The search covers 10 crystals that contain phosphorus, with the goal of an elastic constant C33 of 185.9 GPa to within 3.0 GPa. Candidates are calculated one by one with PET-OMat-S as implemented in UPET 0.3.1.

Values of the mean nearest-neighbour distance for the candidates are known from earlier calculations and are collected below.

```json
[
  {"candidate": "Ni2PI", "structure": "P-6m2", "mean nearest-neighbour distance (Å)": 2.46},
  {"candidate": "Ca3Ag3SbP2", "structure": "P-6", "mean nearest-neighbour distance (Å)": 2.83},
  {"candidate": "CsV2P2", "structure": "I4/mmm", "mean nearest-neighbour distance (Å)": 2.65},
  {"candidate": "Al3PN2", "structure": "I-4m2", "mean nearest-neighbour distance (Å)": 2.01},
  {"candidate": "AlPbP", "structure": "P3m1", "mean nearest-neighbour distance (Å)": 2.52},
  {"candidate": "Ba3NiP2O", "structure": "P4/mmm", "mean nearest-neighbour distance (Å)": 2.53},
  {"candidate": "Al2In3AsP4", "structure": "R3m", "mean nearest-neighbour distance (Å)": 2.47},
  {"candidate": "MnCrBiP", "structure": "P3m1", "mean nearest-neighbour distance (Å)": 2.50},
  {"candidate": "Ca2PCl", "structure": "R-3m", "mean nearest-neighbour distance (Å)": 2.89},
  {"candidate": "Li2AlPTe", "structure": "P4/mmm", "mean nearest-neighbour distance (Å)": 2.54}
]
```

Among crystals that contain phosphorus, a larger mean nearest-neighbour distance has mostly gone with a lower elastic constant C33 in earlier results, and the search makes use of this.

The first candidate is Ba3NiP2O, whose elastic constant C33 comes out as 132.8 GPa.

The result lies below the target, so the search turns to Al3PN2, whose mean nearest-neighbour distance of 2.01 Å is smaller. Its calculated value is 184.5 GPa.

Since this result is within the tolerance of the target value, the search among the candidates is complete.